At which biaxial strain in the (100) plane does the minimum direct gap of ZrGe3O8 (C222) reach 2.704 eV? A deviation of 0.008 eV is allowed. The runs use PBEsol in VASP. The settings at which a calculation may be performed are restricted to -3, -2, -1 and 0 %.

Start at 0 %. The result is 2.590 eV. An end setting was tried first, and the value was too low. The remaining settings all lie on one side of it. Next comes −2 %, which gives 2.707 eV. This result is within the tolerance. In total the search used two runs. Between the runs, the value 2.704 eV is reached at roughly −1.95 %. This comes from interpolation.